Screening of single layers for a target electron affinity

MS2 calculations in GPAW are used to identify, among 14 single layers, a crystal whose electron affinity equals 3.6 eV within 0.1 eV. One candidate is calculated at a time. The crystal structures were not relaxed in these calculations but taken from a prior relaxation with PBE. Below, the candidates are given with the band gap known from earlier calculations.

```
candidate,band gap (eV)
As2Se3,0.8
Ge4SeS3,1.6
LuBiI6,3.2
NiBiSbTe4,0.4
MnBiSbTe4,0.6
Ge2SeS,1.5
HfSnS4,0.7
SiGeSe2S2,0.4
GeBiSbSe4,0.9
HfS2,1.6
GeSe,1.2
Sb2Se3,0.7
Bi2Se3,1.0
GeSnSe2S2,0.5
```

Among single layers, a smaller electron affinity has mostly been found together with a larger band gap in earlier work. The selection is guided accordingly. Calculation of the first candidate, Bi2Se3, gives 5.1 eV. The value exceeds the target, so a candidate with a larger band gap is chosen. For HfS2 (1.6 eV), 5.1 eV is obtained. A larger band gap is sought next because the value is too high, and LuBiI6, with a band gap of 3.2 eV, gives 3.6 eV. The target of 3.6 eV is met by LuBiI6, for which 3.6 eV is obtained after three runs.